### Adjusting strain along [1-100] under uniaxial stress to reach a target mean nearest-neighbour distance in Al2PN (R3m)

Calculations with PBEsol in VASP are used to find at which strain along [1-100] under uniaxial stress the mean nearest-neighbour distance of Al2PN (R3m) equals 2.0180 Å, within 0.0007 Å. Calculations are available only at -3, -2, -1 and 0 %.

The calculation at 0 %, the first in the series, gives 2.0271 Å. So far the value is too high. It is known that stretching a crystal usually moves its atoms apart, and this points to −1 % as the next setting. The calculation there gives 2.0223 Å. Drawing a straight line through the last two results puts the target near −1.9 %. The run is made at −2 %, the nearest available setting, and gives 2.0179 Å. That is close enough to the target of 2.0180 Å, and the search stops here.